**Selecting from crystals that contain potassium by minimum direct gap**

The question is which of 8 crystals that contain potassium reaches a minimum direct gap of 2.056 eV, with a tolerance of 0.040 eV. Candidates are calculated individually with PBEsol in CP2K 2026.2.

The table lists the mean nearest-neighbour distance of each candidate, taken from earlier calculations.

| candidate | structure | mean nearest-neighbour distance (Å) |
|---|---|---|
| KHf2BiO6 | I-42m | 2.1698 |
| KNbSO2 | P4mm | 2.1906 |
| KLaZrTiO6 | I-4 | 2.1026 |
| KLi2Sb | Heusler | 3.1115 |
| KSb | P2_1/c | 3.2211 |
| K2SeBr6 | Fm-3m | 2.8275 |
| KYCd2Cl8 | Cm | 2.6024 |
| K2SnCl6 | P2_1/c | 2.6416 |

The candidates are crystals that contain potassium. For such crystals that contain potassium, earlier results link a larger mean nearest-neighbour distance with a smaller minimum direct gap in most cases. The choice relies on this link.

K2SnCl6 is calculated first and gives 2.433 eV. To bring the value down, KLi2Sb is calculated next, with a larger mean nearest-neighbour distance of 3.1115 Å. It yields 1.575 eV. On a linear estimate, the target corresponds to a mean nearest-neighbour distance of about 2.8481 Å. Among the candidates not yet tried, K2SeBr6 is closest with 2.8275 Å. Its result is 1.716 eV. No remaining candidate has a mean nearest-neighbour distance between 2.6416 Å and 2.8275 Å, which is where the results and the search rule place the wanted crystal. The search therefore ends without a match after three runs. Of the crystals computed, K2SeBr6 came closest, with 1.716 eV.